### Setting the mean nearest-neighbour distance of W5Mo2N7 (P-6m2): a search over shear strain between [0001] and [11-20]

Calculations with SevenNet-0 in SevenNet determine the shear strain between [0001] and [11-20] at which W5Mo2N7 (P-6m2) has a mean nearest-neighbour distance of 2.1706 Å, to within 0.0010 Å. Runs are available only at 0, +1.5, +3 and +4.5 %.

The search begins at +4.5 %, with a result of 2.1548 Å. The first run used the setting at one end of the range, and its value came out too low. That leaves only the settings on one side, so +3 % is tried next. It gives 2.1639 Å.

The last two runs, joined by a straight line, put the target near +1.9 %. The run at +1.5 %, the closest setting available, gives 2.1711 Å. This is within tolerance. The search ends.